### Co (fcc): matching a target mean nearest-neighbour distance by varying the thickness of a film with (001) faces

The question was at which thickness of a film with (001) faces the mean nearest-neighbour distance of Co (fcc) reached 2.4586 Å, within 0.0030 Å. We answered it with MACE-MPA-0 calculations in MACE. Runs were possible only at 3.5, 8.8, 14.1 and 19.4 Å.

A first run at 14.1 Å came out at 2.4496 Å. The value lay below the target. One run could not tell us which way to move. At 3.5 Å, we got 2.3968 Å. The step led away from the target. On the other side, at 19.4 Å, we got 2.4606 Å. That met the tolerance. The search was over after three runs.